Finding the pressure that gives TiSi2O6 (C222) a chosen mean nearest-neighbour distance

The question is at which pressure the mean nearest-neighbour distance of TiSi2O6 (C222) reaches 1.6252 Å, within 0.0009 Å. Calculations with PBEsol in VASP are used to answer it. Calculations are available only at 0, 2, 4 and 6 GPa.

Starting at 0 GPa, the calculation returns 1.6430 Å. The value so far is too high. It is known that pressure usually brings the atoms closer together. The next run therefore uses 4 GPa, which gives 1.6307 Å. Drawing a straight line through the two latest points places the target near 5.8 GPa. The run is made at 6 GPa, the nearest available setting, and gives 1.6252 Å. This lies within the tolerance of the target, and the search ends.